Tuning the band gap of Y4AsClO4 (P2/m) by strain along [010] under uniaxial stress

Using GPAW with PBE, runs at several values of the strain along [010] under uniaxial stress are made until the band gap of Y4AsClO4 (P2/m) is within 0.01 eV of 0.85 eV. Runs are available only at the following settings: -1, -0.5, 0, +0.5 and +1 %.

Starting at 0 %, the calculation gives 0.93 eV. The value is above the target, and a single run cannot tell the direction. A second run at -0.5 % gives 0.89 eV.

A linear estimate from the last two runs points to about -1.00 %. The run is made at -1 %, the nearest available setting, and yields 0.85 eV. That is within the tolerance of the target, so the search ends after three runs in total.